# Selecting a crystal by transverse speed of sound from a set of crystals that contain germanium

We want to find, among 10 crystals that contain germanium, a crystal with a transverse speed of sound of 2.99 km/s, allowing 0.05 km/s either way. The transverse speed of sound is calculated one candidate after another with MACE-MPA-0 in MACE 0.3.16.

The mean atomic mass is already known for every candidate and is listed in the table below.

```json
[
  {"candidate": "Ni5PdGe3", "structure": "Amm2", "mean atomic mass (u)": 68.64},
  {"candidate": "Ti2NbSi4Ge2", "structure": "C222", "mean atomic mass (u)": 49.58},
  {"candidate": "InCuGe2O6", "structure": "R3", "mean atomic mass (u)": 41.96},
  {"candidate": "GeSnSe4", "structure": "Imma", "mean atomic mass (u)": 84.54},
  {"candidate": "WGeC2", "structure": "R3m", "mean atomic mass (u)": 70.12},
  {"candidate": "Ni6Pt2Si3Ge", "structure": "P3m1", "mean atomic mass (u)": 74.93},
  {"candidate": "ZnGe3O4", "structure": "Cmmm", "mean atomic mass (u)": 43.41},
  {"candidate": "Si3Ge2Sn2C3", "structure": "P3m1", "mean atomic mass (u)": 50.30},
  {"candidate": "CoNi2Ge6", "structure": "Immm", "mean atomic mass (u)": 68.01},
  {"candidate": "Pd2PtRuGe4", "structure": "Pm", "mean atomic mass (u)": 99.94}
]
```

For crystals that contain germanium, earlier results indicate that mean atomic mass and transverse speed of sound mostly run against each other. A higher mean atomic mass tends to mean a smaller value of transverse speed of sound, and we let this steer the search.

First we calculate WGeC2 and obtain a transverse speed of sound of 2.70 km/s. That falls short, so we pick a candidate with a lower mean atomic mass, namely CoNi2Ge6 (68.01 u), which yields 2.32 km/s. Contrary to our rule of thumb, CoNi2Ge6 takes us further from the target. Clearly the mean atomic mass does not decide everything, and the search goes on. We are below the target and therefore move to a lower mean atomic mass. For Si3Ge2Sn2C3, at 50.30 u, we find 2.73 km/s. This is too low, so we turn to a crystal with a lower mean atomic mass: ZnGe3O4, whose mean atomic mass is 43.41 u. It gives 2.20 km/s. This time the rule of thumb fails: ZnGe3O4 lies further from the target than before, so the mean atomic mass cannot be all that counts. The search continues. Since the result is too low, we choose InCuGe2O6, whose mean atomic mass of 41.96 u is lower. The calculation gives 3.02 km/s. We have therefore found the crystal we were looking for, after five runs in total.